# Finding the share of Mg replaced by Zn at which MgI2 (CdI2 type) reaches a target density

For MgI2 (CdI2 type), which share of Mg replaced by Zn brings the density to 5.363 g/cm³? We accept a result within 0.050 g/cm³. Calculations are done with PET-MAD-S 1.6+D3(BJ), using UPET. Only 0, 25, 50, 75 and 100 % can be used as settings.

The search begins at 50 %, where the value is 5.077 g/cm³. That is below the target. A single run cannot tell the direction, so we also try 0 %. It gives 4.556 g/cm³. A straight line through the last two runs reaches the target at about 77 %. The nearest available setting is 75 %. It gives 5.338 g/cm³. Close enough. The search stops after three runs.